The question to be answered is at which biaxial strain in the (11-20) plane the minimum direct gap of Si3Ge2 (R-3m) reaches 0.26 eV, within 0.02 eV. It is answered by calculations with GFN1-xTB in tblite 0.8.0. The settings at which a calculation may be performed are restricted to 0, +1.5, +3 and +4.5 %.

A starting value of 0.68 eV is obtained at 0 %. A result that is too high was obtained at the extreme setting used first. Hence only the settings on the remaining side need be considered. With +3 %, the value 0.41 eV is found.

If the last two points are joined by a straight line, the target is met at roughly +4.7 %. At +4.5 %, the nearest setting that can be used, the result is 0.26 eV. This is within the tolerance, and the search is ended.